We want the biaxial strain in the (111) plane at which NbC (rock salt) has a Fermi velocity of 8.568 ×10⁵ m/s, to within 0.010 ×10⁵ m/s. The runs use r2SCAN in GPAW. The available settings are -4.5, -3, -1.5 and 0 %. There are no runs at any other setting.

The first calculation, at 0 %, yields 8.448 ×10⁵ m/s. Too low at an extreme setting means the search can only move one way. The next run uses −1.5 % and returns 8.487 ×10⁵ m/s. A straight line through the last two runs reaches the target at about −4.6 %. The nearest available setting is −4.5 %, which gives 8.662 ×10⁵ m/s. A linear estimate from the last two runs gives about −2.9 %. The closest available setting is −3 %, and it gives 8.566 ×10⁵ m/s. That meets the target of 8.568 ×10⁵ m/s within the tolerance, which ends the search.

For reference, the runs just described, in the order they were carried out:

| strain (%) | mean Fermi velocity (×10⁵ m/s) |
|---|---|
| 0 | 8.448 |
| −1.5 | 8.487 |
| −4.5 | 8.662 |
| −3 | 8.566 |